Aim of this series: the pressure giving Sc2Ge2O7 (C2/m) an onset of strong absorption of 5.52 eV within 0.02 eV, found from runs with HSE06+BSE in VASP. The crystal structures had been relaxed with HSE06 before these calculations. Settings available for the runs: 0, 3, 6, 9 and 12 GPa. Nothing in between could be run.

A first calculation at 6 GPa gave 5.75 eV. Since the value was too high and one run gave no direction, the next run was placed at 3 GPa. Result: 5.65 eV. A linear estimate placed the target at about −0.9 GPa. The run was made at 0 GPa instead, as the nearest possible setting, and gave 5.52 eV. That met the target within the tolerance. The search was closed after three runs.